To find which of 14 crystals that contain strontium came to a transverse speed of sound of 3.6 km/s, within 0.1 km/s, candidates were calculated singly in UPET with PET-OMAD-S.

Below, each candidate is listed with its mean nearest-neighbour distance, taken from earlier calculations.

| candidate | mean nearest-neighbour distance (Å) |
|---|---|
| SrAl4 (I4/mmm) | 2.778 |
| SrZn2Ag2 (I4/mmm) | 2.717 |
| SrOs4Sb12 (Im-3) | 2.681 |
| SrSn (Cmcm) | 3.175 |
| SrMoS4 (I4_1/a) | 2.327 |
| Sr5Br8Cl2 (P4/n) | 3.030 |
| SrHfC3N6 (R3) | 1.435 |
| SrSnO3 (cubic perovskite) | 2.198 |
| SrCaMg4Sb4 (C2/m) | 2.925 |
| Sr4SeO3 (Pm-3m) | 2.749 |
| Sr3CaO4 (Pm-3m) | 2.523 |
| SrAgP (P6_3/mmc) | 2.758 |
| SrLa3 (Cu3Au type) | 3.754 |
| SrZrO3 (cubic perovskite) | 2.235 |

The choice of candidates followed earlier results for crystals that contain strontium, in which a larger mean nearest-neighbour distance mostly came with a lower transverse speed of sound. First, SrLa3 was taken, giving a transverse speed of sound of 1.1 km/s. Since the value fell short of the target, the next candidate was SrZrO3, with a smaller mean nearest-neighbour distance of 2.235 Å. Its result was 4.1 km/s. A linear estimate from the last two results placed the target near a mean nearest-neighbour distance of 2.488 Å. The closest candidate left was Sr3CaO4, with 2.523 Å, which gave 3.6 km/s. This was the crystal sought, and the search ended after three runs.